### Target band gap: candidates among crystals of space group Cc

Using GPAW with r2SCAN, we calculate the band gap of 12 crystals of space group Cc one by one until one comes to 1.989 eV, within 0.090 eV.

The known mean atomic mass of all candidates is listed in the following table.

| candidate | mean atomic mass (u) |
|---|---|
| Ga2Se3 | 75.27 |
| MgZn3O4 | 35.56 |
| Na4GeO3 | 26.57 |
| WMoN2 | 76.95 |
| Na3BSe2S | 38.54 |
| AlGa2Sb3 | 88.62 |
| AlGaInSb3 | 96.13 |
| Si3Ge4Sn | 61.69 |
| WSnO5 | 54.65 |
| YMg2NbO6 | 32.64 |
| AlAgTeS | 73.63 |
| AlIn3As4 | 83.89 |

For crystals of space group Cc, earlier results link a higher mean atomic mass to a smaller band gap in most cases. Candidates are picked with this in mind. First, Na3BSe2S: the result is 2.617 eV. The result exceeds the target. We move to a higher mean atomic mass and take WSnO5 (54.65 u), which yields 1.899 eV. This crystal falls within the tolerance and is therefore the match. The search took two runs.